### The formation energy of crystals of four elements and the search for a target value

I wanted to find out which of 13 crystals of four elements had a formation energy of -0.608 eV/atom, within 0.100 eV/atom. The candidates were calculated one at a time with PBE in VASP.

The known mean atomic mass of the candidates is listed in the next table.

| candidate | structure | mean atomic mass (u) |
|---|---|---|
| CoNiCu4Sn2 | Amm2 | 76.15 |
| B8Bi3SbAs4 | I-4m2 | 70.93 |
| NaLaRu2O6 | Amm2 | 46.00 |
| TaNbW2C4 | P2/m | 86.20 |
| Ba2TaNbO6 | P4/mmm | 64.45 |
| Ba2NbAlSe6 | P4/mmm | 86.84 |
| CaNbAsO6 | P312 | 33.77 |
| Ca2Hf3PbO9 | P4/mmm | 64.45 |
| TaVWC2 | R3m | 87.95 |
| ZrHfPt6B | P4mm | 161.22 |
| HoMnB3C | Pbam | 44.05 |
| ZrTi2Si3O12 | P1 | 25.73 |
| CuBiSCl2 | Cmcm | 75.10 |

Earlier results for crystals of four elements showed that those with a higher mean atomic mass mostly had a higher formation energy, and this was used to guide the choice of candidates. The search began with TaVWC2. Its formation energy came out as -0.384 eV/atom. To bring the value down, a candidate with a lower mean atomic mass was needed. The choice was TaNbW2C4, at 86.20 u, and its result was -0.218 eV/atom. The result for TaNbW2C4 did not follow the rule of thumb and moved away from the target. Other factors besides the mean atomic mass must have played a part, and the search went on. Because the result was too high, the search turned to a lower mean atomic mass. CuBiSCl2, with a mean atomic mass of 75.10 u, gave -0.593 eV/atom. Since this was close enough to -0.608 eV/atom, this crystal was the one looked for and the search ended after three runs.